Finding the pressure that gives CsCl (rock salt) the change in volume per atom we want

We now use UPET 0.3.1 and PET-MAD-S 1.6+D3(BJ) to find out at what pressure the change in volume per atom of CsCl (rock salt) comes to -13.010 %, allowing a tolerance of 0.500 %. You cannot pick any setting you like, though. A run can be carried out at 1, 2, 3 and 4 GPa only.

Our first calculation is at 1 GPa. The result is -5.539 %. Our first run sat at one end of the range of settings, and the value it gave was too high. The only way forward is towards the other end, so we try 3 GPa next and obtain -12.855 %. That is close enough to the target of -13.010 %, and we can stop.